We sought the pressure at which Sn2AsF (Pmn2_1) had a volume per atom of 24.17 Å³, within 0.06 Å³, and answered the question with rev-vdW-DF2 in Quantum ESPRESSO 7.5. Calculations could be performed at 0, 0.5, 1 and 1.5 GPa, and at these settings alone.

Starting at 0 GPa, the calculation gave 25.42 Å³. The current result was too high. As pressure lowers the volume per atom, the setting was moved to 0.5 GPa, where the value came out at 24.96 Å³.

A straight line through the two most recent runs met the target at roughly 1.36 GPa. Since 1.5 GPa was the nearest available setting, it was taken next. It gave 24.13 Å³. Since the value was within the tolerance, the search concluded, having required three runs in all.

For reference, every run of this search is collected below in chronological order.

| pressure (GPa) | volume per atom (Å³) |
|---|---|
| 0 | 25.42 |
| 0.5 | 24.96 |
| 1.5 | 24.13 |